The biaxial strain in the (100) plane is sought at which Ga2O3 (C2/m) has an in-plane stress of -1.6 GPa, within 0.3 GPa, using calculations with GFN1-xTB in tblite. No settings other than -2, -1, +1 and +2 % were accessible to the calculations.

A first calculation at +1 % gives 1.2 GPa.

It is known that more stretching needs more tensile stress. As the current value is too high, the next run uses -1 % and gives -1.5 GPa.

The result meets the target of -1.6 GPa within the tolerance, so the search stops here.